At what biaxial strain in the (11-20) plane does the mean nearest-neighbour distance of Cd6Te2SeS3 (P3m1) reach 2.5985 Å, within 0.0020 Å? Calculations with Stillinger-Weber in LAMMPS 22 Jul 2025 are used to answer this. The available settings are limited to 0, +1, +2 and +3 %.

The first run, at 0 %, gives 2.5848 Å.
So far the value is too low. The next setting, +2 %, is chosen on the side indicated by the fact that stretching a crystal usually moves its atoms apart, and it gives 2.6100 Å.
The last two runs, joined by a straight line, point to about +1.1 %. At +1 %, the nearest available setting, the result is 2.5971 Å.
This meets the target: +1 %, with 2.5971 Å.